Among 12 crystals of space group R3m, one with a formation energy of −0.6024 eV/atom, within 0.0700 eV/atom, is wanted. The calculations are done with r2SCAN in VASP 6.6.1, candidate by candidate. We start from the mean nearest-neighbour distance of each candidate, which earlier calculations have already provided:

| candidate | mean nearest-neighbour distance (Å) |
|---|---|
| GaB4N5 | 1.57 |
| SnPb4TeS4 | 3.00 |
| SiGe5Sn2 | 2.50 |
| InAgSn | 2.95 |
| K4MgAsP | 2.94 |
| Al4SbP3 | 2.40 |
| AlCdAsSe | 2.48 |
| PbTiO3 | 2.00 |
| Ti2TaNbN4 | 2.14 |
| Au3AsS3 | 2.28 |
| Ga4In3As5N2 | 2.30 |
| Al2Ga2InN5 | 1.93 |

Earlier results for crystals of space group R3m show that those with a larger mean nearest-neighbour distance mostly have a higher formation energy. We use this to guide the choice of the next candidate.

The first candidate is PbTiO3, with a formation energy of −2.5767 eV/atom. Too low. The next choice is SnPb4TeS4, with a larger mean nearest-neighbour distance of 3.00 Å, and it yields −0.5767 eV/atom. The search ends here, as this crystal matches what we were looking for.